# Finding a crystal with a target minimum optical phonon frequency among crystals of space group C2

Among 15 crystals of space group C2, we look for a minimum optical phonon frequency of 90 cm⁻¹ within 5 cm⁻¹, calculating one candidate after another with PET-OMat-S in UPET.

For each candidate, the bulk modulus is known from earlier calculations and is shown below.

| candidate | bulk modulus (GPa) |
|---|---|
| ScAlCdTe2S2 | 25 |
| AlGa2In3Sb6 | 40 |
| MnCrP8 | 124 |
| YSc2In3N6 | 164 |
| V2Si3Ge | 163 |
| Zn4Hg2Te4SeS | 43 |
| In4CuAuSn4 | 48 |
| Ta3Si2Ge4 | 160 |
| Na2HfWO6 | 67 |
| KMnP2S7 | 14 |
| Co4SiGe7 | 130 |
| Ti3NbSi4Ge4 | 133 |
| WSiGe2O8 | 10 |
| Si3GeSn2N8 | 190 |
| Cu2B2SeS3 | 107 |

Earlier results for crystals of space group C2 show that those with a higher bulk modulus mostly have a higher minimum optical phonon frequency. This guides the choice of candidates. The first candidate is In4CuAuSn4, and its minimum optical phonon frequency comes out as 34 cm⁻¹. Since the value is below the target, we turn to MnCrP8, with a higher bulk modulus of 124 GPa. It returns 149 cm⁻¹. From the last two results, a linear estimate points to a bulk modulus of roughly 85 GPa. Among those left, Na2HfWO6 is closest with 67 GPa. It returns 92 cm⁻¹. That meets the target of 90 cm⁻¹ within the tolerance. The search ends here, after three runs.